We look for the pressure that brings the magnetocrystalline anisotropy per volume of MnGaNi2 (I4/mmm) to -1.989 MJ/m³, with a tolerance of 0.030 MJ/m³. Each run uses PBEsol in GPAW 26.7.0. For this task, you pick your runs from 0, 5, 10 and 15 GPa and from nothing else.

You start at 0 GPa and obtain -1.579 MJ/m³. The first value is too high, and the setting behind it already lies at the edge of the range. The remaining candidates all lie on one side, and 10 GPa comes next. It yields -1.989 MJ/m³. That meets the target within the tolerance. The search ends here, after two runs.